Search over biaxial strain in the (0001) plane for a target density in MgGeN2 (P3m1)

This section describes a search for the biaxial strain in the (0001) plane that brings the density of MgGeN2 (P3m1) to 4.206 g/cm³, within a tolerance of 0.005 g/cm³. All runs used PBEsol in SIESTA. Only the settings -0.5, 0, +0.5 and +1 % are accessible in these calculations.

A first run at 0 % gives 4.236 g/cm³. At this point the value is too high. It is known that stretching a crystal usually lowers its density. Following this, we chose +0.5 %, which gives 4.203 g/cm³. This is within the tolerance of the target, and the search ends here. An interpolation between the runs places the exact target of 4.206 g/cm³ at about +0.455 %.